Using GPAW 26.7.0 at the PBEsol level, we searched for the thickness of a hydrogen-capped film with (110) faces giving SiC (zinc blende) an electron affinity of 3.231 eV, within 0.040 eV. Before the calculations, the structures were relaxed using PBE. We can carry out calculations at 6.2, 10.8, 15.5 and 20.1 Å, and at no other settings.

At 15.5 Å the result is 3.354 eV. That is too high, and one run does not show which way to go, so we tried 10.8 Å next, which gives 3.247 eV. That falls within the tolerance, which ends the search after two runs.